The task is to find the biaxial strain in its plane at which the maximum zone-centre phonon frequency without LO shift of BN (single layer) reaches 1305.4 cm⁻¹, within 6.0 cm⁻¹. We answer it with PET-OMat-S+D3(BJ) calculations in UPET 0.3.1. Calculations are available only at 0, +0.8, +1.6 and +2.4 %, so the answer has to be chosen from among these settings.

At 0 %, the first run gives a value of 1348.4 cm⁻¹. We started at one end of the available settings, and the value there is too high. Only the settings on the opposite side can help, so the next run uses +1.6 % and yields 1264.1 cm⁻¹.

A linear estimate based on the last two runs gives about +0.82 %. The nearest possible setting, +0.8 %, yields 1305.5 cm⁻¹. With this result inside the tolerance, the search is finished.